The question is which of 11 crystals that contain oxygen has an elastic constant C11 of 116.9 GPa, within 5.0 GPa. I calculate the elastic constant C11 with PBE in VASP 6.6.1, one candidate at a time.

Here is the formation energy for each candidate, as known from earlier calculations.

| candidate | structure | formation energy (eV/atom) |
|---|---|---|
| SrGe2PbO6 | P4/mmm | -1.744 |
| MgZn4O5 | R-3m | -1.578 |
| HfSnO3 | cubic perovskite | -2.449 |
| PdAs2O6 | P-31m | -0.895 |
| MgZnO2 | P-4m2 | -2.042 |
| CeO2 | fluorite | -3.471 |
| KLaTi2O6 | Fm-3m | -3.014 |
| CaTi2SnO6 | P4/mmm | -2.656 |
| AgHgO | half-Heusler | 0.071 |
| ZnAl2O4 | spinel | -2.630 |
| ZrO2 | P4_2/nmc | -3.423 |

For crystals that contain oxygen, earlier results show the elastic constant C11 mostly falling as the formation energy rises. I use this to pick the next candidate.

For CeO2, the first candidate, the elastic constant C11 comes out at 331.8 GPa. That is too high, so I take a crystal with a higher formation energy next: AgHgO, whose formation energy is 0.071 eV/atom. It gives 117.3 GPa. It falls within the tolerance, so this crystal is the one, found after two runs.